I want to find the strain along [010] under uniaxial stress at which Ti2PdIrSi4 (Pm) has a transverse strain of 0.715 %, to within 0.070 %. The runs use r2SCAN in VASP. Runs are possible only at the following settings: -1.5, -0.75, +0.75 and +1.5 %.

At +0.75 % the result is -0.358 %. The value so far is too low. Since a crystal that is stretched in one direction usually shrinks across it, the next run moves to -0.75 %, which gives 0.349 %.

Linearly, the last two runs point to about -1.53 %. The run at -1.5 %, as close as the settings allow, gives 0.715 %. The target of 0.715 % is now met within the tolerance, so the search ends after three runs.